The task is to find, among 11 crystals of two elements, a crystal with a cohesive energy of 5.3 eV/atom within 0.1 eV/atom. We calculate one candidate after another with RPA@HF, using VASP 6.6.1. We first relax all structures with r2SCAN and then carry out the calculations on them.

The table below lists the known mean atomic mass of each candidate.

```json
[
  {"candidate": "AlAs", "structure": "zinc blende", "mean atomic mass (u)": 51.0},
  {"candidate": "MgC2", "structure": "P4_2/mnm", "mean atomic mass (u)": 16.1},
  {"candidate": "BeO", "structure": "wurtzite", "mean atomic mass (u)": 12.5},
  {"candidate": "AlP", "structure": "P4_2/mnm", "mean atomic mass (u)": 29.0},
  {"candidate": "AlN", "structure": "zinc blende", "mean atomic mass (u)": 20.5},
  {"candidate": "MgSe", "structure": "rock salt", "mean atomic mass (u)": 51.6},
  {"candidate": "CaSe", "structure": "P6_3/mmc", "mean atomic mass (u)": 59.5},
  {"candidate": "MgTe", "structure": "NiAs type", "mean atomic mass (u)": 76.0},
  {"candidate": "BSb", "structure": "wurtzite", "mean atomic mass (u)": 66.3},
  {"candidate": "CN", "structure": "Pnnm", "mean atomic mass (u)": 13.0},
  {"candidate": "CaTe", "structure": "NiAs type", "mean atomic mass (u)": 83.8}
]
```

Earlier results show a trend for crystals of two elements. When their mean atomic mass is higher, their cohesive energy is mostly lower, so I let this guide the choice.

For the first candidate, MgC2, we obtain 5.0 eV/atom. To raise the result, we look for a crystal with a lower mean atomic mass. BeO, at 12.5 u, gives 6.0 eV/atom. This is above the target, so we pick a crystal with a higher mean atomic mass next: CN, with a mean atomic mass of 13.0 u. It gives 5.3 eV/atom. This matches 5.3 eV/atom within the tolerance, so the search ends here after three runs.